This search targets a mean nearest-neighbour distance of 3.330 Å (within 0.001 Å) for Sr2TlAsI2 (P-6m2) by varying the biaxial strain in the (0001) plane. All runs use PET-MAD-S 1.6 in UPET. Calculations were feasible at 0, +0.75, +1.5 and +2.25 % and at no other setting.

At +2.25 %, the first calculation yields 3.344 Å. At this point my result was too high. It is known that stretching a crystal usually moves its atoms apart, so the next setting I chose was +1.5 %, and it yielded 3.338 Å. Following a straight line through the last two runs, the target should lie near +0.50 %. The nearest available setting, +0.75 %, gives 3.329 Å. This is close enough to 3.330 Å to meet the tolerance, and I stopped there.